I ask which of 15 crystals that contain lutetium has a minimum direct gap of 2.72 eV, within 0.20 eV, and calculate the minimum direct gap one candidate at a time with HSE06@PBE in GPAW 26.7.0. Before these calculations, I relaxed the crystal structures with a different method, PBEsol. Each candidate's mean atomic mass is known in advance, as listed in the following table.

```
candidate,mean atomic mass (u)
RbLuS2 (R-3m),81.14
RbLuTe2 (I4/mcm),128.91
La2LuAlO6 (Pm),57.58
Cs2NaLuCl6 (Fm-3m),67.65
LaLu2YO6 (P4/mmm),67.38
CsLuS2 (R-3m),93.00
NaLuS2 (R-3m),65.52
LuF3 (ReO3 type),57.99
RbLuSe2 (R-3m),104.59
RbLuTe2 (R-3m),128.91
Lu2ZnS4 (spinel),77.65
KLuS2 (R-3m),69.55
LuAsO4 (I4_1/amd),52.31
LaLuO3 (P-3m1),72.38
Lu2MgS4 (spinel),71.78
```

In earlier results for crystals that contain lutetium, candidates with a higher mean atomic mass mostly showed a smaller minimum direct gap. I choose the next candidate accordingly.

Lu2MgS4 is calculated first and gives 2.94 eV.

With the result above the target, I move to LaLuO3, whose mean atomic mass of 72.38 u is higher. The calculation gives 5.48 eV.

Contrary to the rule of thumb, LaLuO3 lies further from the target, which shows that the mean atomic mass alone does not decide the outcome. With the result above the target, I move to RbLuSe2, whose mean atomic mass of 104.59 u is higher. The calculation gives 3.57 eV.

Since the value is too high, the next candidate should have a higher mean atomic mass. I take RbLuTe2 (I4/mcm) (128.91 u), which yields 2.57 eV.

I therefore take this crystal as the one I was looking for, since its result meets the target within the tolerance. In total I made four runs.